### Finding a crystal with a given minimum direct gap among crystals of space group Imm2 that contain sulfur

We have 11 crystals of space group Imm2 that contain sulfur. We want one with a minimum direct gap of 2.11 eV, give or take 0.07 eV. Each candidate is calculated separately with HSE06 in the unnamed plane-wave code. The structures used here were not relaxed with the same method. They were relaxed beforehand with r2SCAN. The mean atomic mass does not need to be calculated. The table below gives it for every candidate.

| candidate | mean atomic mass (u) |
|---|---|
| Cu2GeTeS2 | 65 |
| MgHg2S3 | 87 |
| Zn5TeSe3S | 72 |
| Cd5TeSe3S | 96 |
| Zn3TeSeS | 72 |
| Mg5TeSe3S | 52 |
| ZnHg2TeS2 | 110 |
| Zn2CdS3 | 57 |
| Cd3TeSeS | 96 |
| CdHg2S3 | 102 |
| BeHg2S3 | 84 |

For crystals of space group Imm2 that contain sulfur, a higher mean atomic mass mostly goes with a smaller minimum direct gap. Earlier results show this. It helps us pick the next candidate.

The first candidate is CdHg2S3. Its minimum direct gap comes out as 0.92 eV. The result is below what we want. We turn to Zn5TeSe3S, which has a lower mean atomic mass of 72 u. Its calculation gives 2.11 eV. Here we have found the crystal we were looking for. No more candidates need checking.